Among 14 crystals of three elements, we want one whose band gap comes to 4.935 eV, within 0.200 eV. The calculations use PBE0 in VASP 6.6.1, one candidate at a time. Before these calculations, the crystal structures had been relaxed with a different method, r2SCAN. The table below lists the mean atomic mass of each candidate, which we already know.

```
candidate     structure  mean atomic mass (u)
Al6WO12             R-3                    28
Ga3Sb2As           Imm2                    88
MgCdO2               Pm                    42
CdCO3              R-3c                    34
SnSiO4             P321                    35
HfPdGe     half-Heusler                   119
Ge3SnTe4             Cm                   106
CuScO2             R-3m                    35
Pb4IBr7              Cm                   126
GaAlN2           Pca2_1                    31
Al4AsP3           I-42m                    34
CdHg3S4             R3m                   105
MgZn4S5             R3m                    45
Mg2TeSe            P3m1                    64
```

Here is a helpful pattern from earlier results: among crystals of three elements, the band gap mostly falls as the mean atomic mass rises. So we let the mean atomic mass guide our choice.

First we calculate CdCO3 and get a band gap of 5.459 eV. Too high. So we look for a higher mean atomic mass and choose MgZn4S5, at 45 u. Its result is 4.152 eV. To bring the value up, we go to a crystal with a lower mean atomic mass: SnSiO4, at 35 u. This gives 4.929 eV. So this is the crystal we were looking for, and the search stops here after three runs.